# Looking for a crystal with a chosen density among crystals of space group Amm2

In this part I wanted to find out which of 11 crystals of space group Amm2 has a density of 3.903 g/cm³, within 0.300 g/cm³. I calculated the density for one candidate at a time with PBE in GPAW 26.7.0.

I started from the known mean atomic mass of the candidates, listed below.

| candidate | mean atomic mass (u) |
|---|---|
| CsB2C6 | 25.18 |
| Zn3CdTe4 | 102.37 |
| TaNbV2O10 | 38.27 |
| SrZrGaSb | 92.58 |
| Nb3Zn4W3 | 109.18 |
| Si8GeSn6C | 63.85 |
| Zr3TiS8 | 48.17 |
| NiPt2Ge2 | 118.82 |
| Zn3CdS4 | 54.60 |
| Y2GaSn2As | 93.31 |
| Zn3CdSe4 | 78.05 |

My choice was guided by a trend in earlier results for crystals of space group Amm2: those with a higher mean atomic mass mostly also have a higher density. The first candidate I calculated was Nb3Zn4W3, and its density came out as 11.546 g/cm³. This was too high, so I chose a crystal with a lower mean atomic mass next: TaNbV2O10, whose mean atomic mass is 38.27 u. It gave 3.993 g/cm³. I took this crystal as the answer, having made two runs.